Target minimum direct gap: a search across crystals of four elements

Which of 12 crystals of four elements has a minimum direct gap of 2.68 eV, within 0.07 eV? To answer this, I calculated the minimum direct gap of one candidate after another with rSCAN in VASP. The structures used here are those obtained from an earlier relaxation with PBEsol. The table below gives the known mean atomic mass for every candidate.

| candidate | mean atomic mass (u) |
|---|---|
| CaTi2PbO6 (Imm2) | 44 |
| Sr4GeTe4Se (R3m) | 101 |
| Al2Ga5InSb8 (Cm) | 93 |
| HfSnPb3O7 (I4mm) | 86 |
| Y8Te3SO8 (P4/mmm) | 63 |
| Hf2SnPb3O9 (P4mm) | 83 |
| In2SiGeO7 (Cm) | 40 |
| ZrTiSn2O6 (P4/mmm) | 47 |
| Cd4Pb2Se3S3 (P3m1) | 100 |
| LaYSc2O6 (I-42m) | 41 |
| CaMgTi2O6 (Imm2) | 26 |
| ZnPbSb4O12 (P-31m) | 53 |

For crystals of four elements, earlier calculations show that the minimum direct gap mostly falls as the mean atomic mass rises: a higher mean atomic mass usually comes with a smaller minimum direct gap. This guided my choice.

1. The first candidate is Al2Ga5InSb8, whose minimum direct gap comes out as 0.26 eV.
2. To raise the result, I turned to CaMgTi2O6, which has a lower mean atomic mass of 26 u. Its result is 2.77 eV.
3. Since the result exceeds the target, the next candidate has a higher mean atomic mass. I took In2SiGeO7 (40 u) and obtained 3.16 eV.
4. Against the rule of thumb, In2SiGeO7 moved the result away from the target. The mean atomic mass evidently does not determine the outcome alone, and the search continued. To bring the result down, I turned to ZnPbSb4O12, which has a higher mean atomic mass of 53 u. Its result is 2.71 eV.

This crystal is therefore the one I was looking for.